Runs with PBEsol in SIESTA 5.4.2 are used to find the share of In replaced by Ga that brings the density of ScIn3O6 (R3) to 6.24 g/cm³, within 0.04 g/cm³. Calculations are available only at 0, 33.3, 66.7 and 100 %.

The first result, at 66.7 %, is 5.97 g/cm³. The value is too low. With one run the direction is unknown, so a second is made at 0 %, giving 6.36 g/cm³. Through the last two results, a straight line meets the target at about 21 %, so the next run is at 33.3 %. It gives 6.17 g/cm³. No setting meets the target of 6.24 g/cm³. It lies between the results for 0 % and 33.3 %, and the closer of these is 33.3 % with 6.17 g/cm³. Linear interpolation places the target near 21 %.